## On the biaxial strain in the (0001) plane at which AlGa5N6 (P31m) attains a set volume per atom

The search concerns AlGa5N6 (P31m): which biaxial strain in the (0001) plane gives a volume per atom of 11.77 Å³, within 0.04 Å³? It is carried out with PBEsol in Quantum ESPRESSO. Only the settings 0, +1.5, +3 and +4.5 % can be used for runs.

A first run at 0 % gives 11.23 Å³. The value so far is too low. Since stretching a crystal usually gives it more volume, +1.5 % was run next. It gave 11.48 Å³. A straight line through the two latest results meets the target at about +3.2 %. The setting +3 % is taken as nearest and gives 11.74 Å³. This is close enough to the target. The search was completed in three runs.